## Finding the strain along [010] under uniaxial stress that brings TiWO5 (Pmn2_1) to a chosen band gap

To find where the band gap of TiWO5 (Pmn2_1) comes to 1.517 eV, within 0.030 eV, we vary the strain along [010] under uniaxial stress and calculate each setting with PBE in the unnamed plane-wave code. We can compute the crystal only at -2, -1, 0, +1 and +2 %.

At 0 %, the calculation returns 1.232 eV.
The value falls short, but a single point gives no direction. A second run at −1 % yields 1.065 eV.
Drawing a straight line through the two latest points puts the target near +1.7 %. At +2 %, the nearest setting we can use, the value is 1.512 eV.
This result lies close enough to the target of 1.517 eV, and the search ends after three runs.